**Selecting a crystal from crystals of space group Fm-3m by its maximum zone-centre phonon frequency without LO shift**

Which of 12 crystals of space group Fm-3m has a maximum zone-centre phonon frequency without LO shift of 535 cm⁻¹, within 30 cm⁻¹? We calculate the maximum zone-centre phonon frequency without LO shift one candidate at a time with PBEsol in VASP.

Earlier calculations provide the bulk modulus for every candidate, as summarised below.

```
candidate	bulk modulus (GPa)
Cs2GeCl6	12
Na3Bi	20
Cs2TeI6	12
FeNi6Pt	230
BaSrTi2O6	182
Sr2VGaO6	178
BaSrZr2O6	164
Sr2RuH6	53
BaSrHf2O6	175
Tl2SnF6	21
Cs2SnI6	11
Ti2SnPbO6	191
```

Since earlier results for crystals of space group Fm-3m show a higher bulk modulus mostly accompanying a higher maximum zone-centre phonon frequency without LO shift, the search among them relied on this tendency.

Starting with Na3Bi, the calculated maximum zone-centre phonon frequency without LO shift is 151 cm⁻¹. Since the result lies below the target, we turn to a crystal with a higher bulk modulus, namely Sr2RuH6 (53 GPa), which yields 1776 cm⁻¹. A linear estimate from the last two results places the target near a bulk modulus of 28 GPa, so we take Tl2SnF6, the closest remaining candidate at 21 GPa, which yields 539 cm⁻¹. This is the crystal that was sought, and the search ends here.